Which of the crystals that contain sulfur has the wanted longitudinal speed of sound

Our goal is a crystal with a longitudinal speed of sound of 7.951 km/s, allowing 0.100 km/s either way. There are 15 crystals that contain sulfur to choose from, and each calculation, done with r2SCAN in VASP 6.6.1, covers one of them. We already know the mean atomic mass of every candidate, as listed below.

| candidate | mean atomic mass (u) |
|---|---|
| K2S (antifluorite) | 36.75 |
| Cs4TeS (R-3m) | 115.22 |
| K4SeS (P4/mmm) | 44.57 |
| Pb2SeS (R-3m) | 131.36 |
| Pb2SeS (P4/mmm) | 131.36 |
| Sn3PbSe3S (P4/mmm) | 104.04 |
| NdS (rock salt) | 88.15 |
| TiSF2 (P4/mmm) | 29.48 |
| BaCu2S2 (I4/mmm) | 65.71 |
| Sn3PbS4 (Pm-3m) | 86.45 |
| SrCaS2 (P4/mmm) | 47.95 |
| Ga2Cu2TeS3 (C2) | 61.29 |
| Hg2SeS (P3m1) | 128.05 |
| Cd4Te3S (Pmm2) | 108.06 |
| BeAg2GeS4 (I-42m) | 53.20 |

Earlier results for crystals that contain sulfur show that those with a higher mean atomic mass mostly have a lower longitudinal speed of sound. We use this to guide the choice. We start with Pb2SeS (R-3m), which gives 3.553 km/s. Being below the target, the result points to a lower mean atomic mass. For TiSF2 (mean atomic mass 29.48 u), the calculation gave 8.009 km/s. This crystal meets the target, and we have found it after two runs.